Out of 11 crystals that contain arsenic, which one has a transverse speed of sound of 4.0 km/s (within 0.1 km/s)? To find out, we calculated the transverse speed of sound for the candidates one after the other, using PBE+D3(BJ) in CP2K 2026.2.

For every candidate the mean atomic mass is already known, and we list it here.

| candidate | structure | mean atomic mass (u) |
|---|---|---|
| Al3As2P | P3m1 | 43.63 |
| InBSbAs | R3m | 80.58 |
| InAs | rock salt | 94.87 |
| Al3AsP2 | P3m1 | 36.30 |
| Al2SbAs | P3m1 | 62.66 |
| Ga2In2Sb3As | R3m | 101.16 |
| Al4SbAs2P | Pm | 51.31 |
| Ga4As3P | P-43m | 66.83 |
| Ga2In2Bi3As | R3m | 133.87 |
| Al4As3P | P-43m | 45.46 |
| Cd2AsCl | P3m1 | 83.80 |

Previous results for crystals that contain arsenic suggest that the mean atomic mass and the transverse speed of sound tend to move in opposite directions: a higher mean atomic mass mostly means a lower transverse speed of sound. We let this guide our choice.

1. First we calculated Ga2In2Sb3As: 2.0 km/s.
2. This is too low, so next we tried a crystal with a lower mean atomic mass: Al3As2P, whose mean atomic mass is 43.63 u. It gives 3.6 km/s.
3. The result is too low. Al3AsP2, with a mean atomic mass of 36.30 u, is a candidate with a lower mean atomic mass, and it gives 4.0 km/s.

Since this is within the tolerance of the target, we can stop here.